Finding the share of Se replaced by S that gives PbSe (single layer) a chosen electron affinity

Using PBEsol in GPAW 26.7.0, we look for the share of Se replaced by S at which the electron affinity of PbSe (single layer) equals 3.29 eV to within 0.02 eV. We can run the calculation at 0, 37.5, 50, 87.5 and 100 %, and at no other setting.

The search begins at 37.5 %, with a result of 3.17 eV. Too low so far. We need a second point to see the trend, and a run at 0 % gives 3.30 eV. Since this is within the tolerance, we stop here.